Crystals that contain antimony: search for a given density

To find which of 13 crystals that contain antimony reaches a density of 6.18 g/cm³ within 0.20 g/cm³, we ran vdW-DF-cx calculations in VASP 6.6.1, one candidate at a time. The table below gives the known mean atomic mass of each candidate.

```
candidate	structure	mean atomic mass (u)
BiSbTe2	P3m1	146
MoSb	CsCl type	109
GeSb2Te3S	R3m	104
Pd2BiSb	P-6m2	136
Li2PbBiSb	P4mm	110
In5Sb2As3	C2	104
GeSb2Se4	R3m	90
Al3InSb4	Amm2	85
InSbSe3	R3m	95
GaSb	zinc blende	96
AlGa3Sb2As2	Cmm2	79
SnSb	CsCl type	120
GaIn2Sb2P	I-4m2	96
```

Among crystals that contain antimony, a higher mean atomic mass had mostly gone with a higher density in earlier results, and we chose candidates accordingly.

The search began with Li2PbBiSb. Its density was 6.46 g/cm³.

Since the result was too high, we chose MoSb, with a lower mean atomic mass (109 u). Its result was 10.11 g/cm³.

This went the wrong way for MoSb, contrary to the rule of thumb. Clearly the mean atomic mass did not account for everything, and the search continued. Since the result was too high, we chose Al3InSb4, with a lower mean atomic mass (85 u). Its result was 4.60 g/cm³.

The last two results, on a straight line, pointed to a mean atomic mass of about 92 u. Among those left, GeSb2Se4 (90 u) was nearest. Its result was 5.93 g/cm³.

Joining the last two results by a straight line gave a mean atomic mass of about 91 u. We took InSbSe3, the nearest remaining candidate at 95 u, and got 6.09 g/cm³.

This crystal met 6.18 g/cm³, which ended the search after five runs.